Which of the crystals that contain caesium has the wanted band gap

One candidate at a time, PBE0@PBE runs in GPAW 26.7.0 look for a crystal among 9 crystals that contain caesium with a band gap of 3.232 eV, within 0.100 eV. All crystal structures had been relaxed with another method, PBEsol, before these runs.

The table gives the known mean atomic mass for every candidate.

| candidate | mean atomic mass (u) |
|---|---|
| Cs4IClF2 (P4/mbm) | 91 |
| CsK3F4 (Pm-3m) | 41 |
| Cs4IClF2 (P4/m) | 91 |
| CsPbBr3 (cubic perovskite) | 116 |
| CsPbI2Br (Pmmm) | 135 |
| Cs6ZnSnSe6 (Cm) | 104 |
| Cs2TeI6 (Fm-3m) | 128 |
| Cs2TeI3Cl3 (R3m) | 98 |
| Cs2Pb2I3Br3 (Cmmm) | 130 |

Earlier results for crystals that contain caesium show that a higher mean atomic mass mostly goes with a smaller band gap, which guides the choice. Starting with CsK3F4, the calculated band gap is 7.857 eV. To come down, the next choice is CsPbBr3, whose mean atomic mass of 116 u is higher. It gives 2.879 eV. A straight line through the last two results puts the target at a mean atomic mass of about 111 u. Of those left, Cs6ZnSnSe6 comes nearest (104 u) and gives 3.207 eV. That matches the target of 3.232 eV, so this is the crystal sought, found after three runs.